Among 13 crystals that contain sulfur, we look for a volume per atom of 19.838 Å³, within 0.500 Å³. Calculations with MACE-MPA-0 in MACE test the candidates one after another. The table lists the known mean atomic mass of each candidate:

| candidate | structure | mean atomic mass (u) |
|---|---|---|
| ScCuSO | Pmm2 | 39.14 |
| NbCrS2O2 | Cmmm | 40.17 |
| TiAg2WS6 | R3 | 63.98 |
| AgCSN | R3m | 41.49 |
| Rh3Sn2S2 | R-3m | 87.18 |
| Cu2GeS3 | Cm | 49.32 |
| TiSnS | P3m1 | 66.21 |
| NaAgS | I4/mmm | 54.31 |
| MgCdS2O8 | Amm2 | 27.40 |
| AlAgSeS | Cc | 61.47 |
| CeSO | half-Heusler | 62.73 |
| Sn4Se5S3 | Cm | 80.49 |
| Sn4Pb6Te6SeS3 | C2 | 132.94 |

We can use a trend here. Earlier results for crystals that contain sulfur show that the volume per atom is mostly larger where the mean atomic mass is higher. This points to the next candidate.

1. We start with MgCdS2O8. The result is 12.479 Å³.
2. That is too low. So a crystal with a higher mean atomic mass comes next: TiAg2WS6, whose mean atomic mass is 63.98 u. It gives 19.739 Å³.

The result matches 19.838 Å³ within the tolerance. The search among the crystals stops here.